**Which of the crystals of space group P6_3/mmc has the minimum optical phonon frequency we want**

Out of 10 crystals of space group P6_3/mmc, we want the one with a minimum optical phonon frequency of 56 cm⁻¹, give or take 2 cm⁻¹. Each candidate gets its own PBE run in VASP. First, the volume per atom of each candidate. These come from earlier calculations.

```
candidate  volume per atom (Å³)
Co                       10.832
CaHI                     22.667
AlN                       9.946
K3P                      36.162
Na2AgSn                  26.704
CaGa2P2                  21.437
CaHCl                    17.458
LiNbS2                   15.885
AlInO3                   11.250
CaHBr                    19.484
```

Here is a useful trend. Among crystals of space group P6_3/mmc, when the volume per atom is larger, the minimum optical phonon frequency is mostly lower. Earlier results show this. We follow it. The first run is CaHBr, and it gives 69 cm⁻¹. That's above the target. We go for a larger volume per atom: CaHI, with 22.667 Å³. Result: 53 cm⁻¹. The straight line through the last two results hits the target near 22.070 Å³ in volume per atom. Of the crystals left, CaGa2P2 is nearest, with 21.437 Å³. It comes out at 56 cm⁻¹. That matches 56 cm⁻¹. This is the one. It took three runs.